We seek the pressure at which Ba2TaBiO6 (R-3) has a band gap of 2.24 eV, within 0.01 eV. The answer comes from PBEsol calculations in VASP. The available settings are 0, 3, 6, 9 and 12 GPa. No others can be used.

At 3 GPa, the first run yields 2.37 eV.

This lies above the target. To learn which way to go, a second run follows at 6 GPa. It yields 2.31 eV.

The last two runs suggest, on a straight line, about 9.5 GPa. So the next run is at 9 GPa, the nearest setting. It gives 2.24 eV.

This matches the target within the tolerance, so the search ends after three runs.